Task: find which of 11 crystals that contain arsenic had a band gap of 0.98 eV, within 0.20 eV. The band gap was calculated with vdW-DF-cx in Quantum ESPRESSO, one candidate at a time. Structures used here came from an earlier relaxation with PBEsol. Before the runs, the mean atomic mass of all candidates was available, as follows.

```
candidate   structure  mean atomic mass (u)
SrMg2As2        P-3m1                 57.21
Al2GaSbAs2       Imm2                 65.88
AlIn3SbAs3       Pmm2                 89.75
Al2BSbAs2        Imm2                 56.06
Cd4AsPCl2          Pm                 78.30
NbAs2          I4/mmm                 80.92
KAsF6            R-3m                 28.50
RuAs2            Pnnm                 83.64
AlAsO4         P3_121                 27.65
Cd2AsCl          P3m1                 83.80
Al2InSbAs2       Imm2                 73.40
```

For crystals that contain arsenic, earlier results showed mean atomic mass and band gap moving in opposite directions: where the mean atomic mass was higher, the band gap was mostly smaller. The candidates were chosen accordingly.

1. Run 1 was on RuAs2. The band gap came to 0.44 eV.
2. Result too low. Moved to a lower mean atomic mass with Cd4AsPCl2 (78.30 u): 0.00 eV.
3. For Cd4AsPCl2, the result moved away from the target, against the expected trend. The mean atomic mass alone did not settle it. The search was continued. Since the value was too low, the next candidate needed a lower mean atomic mass. Al2GaSbAs2, at 65.88 u, was run and gave 1.05 eV.

That matched the target of 0.98 eV within the tolerance, and the search among crystals stopped here.